The biaxial strain in the (010) plane at which La5YO9 (Cm) reaches a target band gap

We look for the biaxial strain in the (010) plane at which the band gap of La5YO9 (Cm) reaches 4.20 eV within 0.01 eV, and answer this with r2SCAN calculations in Quantum ESPRESSO. For the structures, we rely on a prior relaxation with PBEsol. Calculations are possible at -3.6, -2.4, -1.2 and 0 % and at no intermediate or further settings.

The search begins at 0 %, where the result is 4.28 eV. A first result above the target at the outermost setting leaves only one direction open. The search therefore turns to -2.4 % and finds 4.20 eV. The value falls within the tolerance, and the search concludes here.